Task: find the biaxial strain in the (110) plane at which Cs2RbF3 (I4/mmm) has a mean nearest-neighbour distance of 2.8906 Å, within 0.0030 Å. The runs use PBE in the unnamed code. We can run the calculation at -1.2, 0, +1.2 and +2.4 % only.

Start at 0 %. The result is 2.9172 Å. The current value is too high. Physics tells us that stretching a crystal usually moves its atoms apart. This points to −1.2 %, which gives 2.8891 Å.

This is within the tolerance of the target value. We stop here after two runs. Between the runs, the value would be exactly 2.8906 Å at about −1.14 %.